Target: a minimum direct gap of 4.217 eV within 0.100 eV, among 16 crystals that contain selenium. Each candidate was calculated individually with revTPSS using VASP. The volume per atom of each candidate, taken from earlier calculations, is listed below.

```
candidate,structure,volume per atom (Å³)
Pb3Te2Se,I4/mmm,32.7
CdPb4Te4Se,R3m,31.6
Pb4TeSeS2,P2/m,28.8
K2CdSe2O6,R-3m,16.6
Mg2SeS,R-3m,19.1
TeSe2,P4_32_12,30.9
CdPbTeSe,P3m1,36.6
Mg4Te3Se,P-43m,32.0
VTl3Se4,I-43m,29.0
Be4Te3Se,P-43m,21.1
CaSe,rock salt,26.2
Mg4TeSe3,R3m,28.3
SnPb4Te4Se,R3m,32.6
Pb3TeSe2,Immm,30.7
AlAgSe2,I-42d,24.6
MgSe,zinc blende,26.6
```

Within crystals that contain selenium, earlier results link a larger volume per atom to a smaller minimum direct gap in most cases. The candidates were chosen on this basis.

For Mg2SeS, the first candidate, the calculated minimum direct gap is 2.997 eV. The value lies below the target. K2CdSe2O6, whose volume per atom is smaller at 16.6 Å³, was calculated next and gives 4.217 eV. The result matches the target of 4.217 eV within the tolerance, so this is the crystal sought.